## Search for the biaxial strain in the (10-10) plane that gives GaInO3 (R32) a target density

Target: a density of 6.794 g/cm³ for GaInO3 (R32), within 0.008 g/cm³, reached by adjusting the biaxial strain in the (10-10) plane. Each run is a PBE calculation in VASP. Only the settings -2.25, -1.5, -0.75 and 0 % can be used for runs.

The search begins at -0.75 %, which gives 6.687 g/cm³. So far the result is too low. It is known that stretching a crystal usually lowers its density. The next setting was therefore -1.5 %, which gave 6.743 g/cm³. The last two runs, joined by a straight line, point to about -2.18 %. At -2.25 %, the nearest available, 6.799 g/cm³ is obtained. The target is reached within the tolerance, and the search is stopped.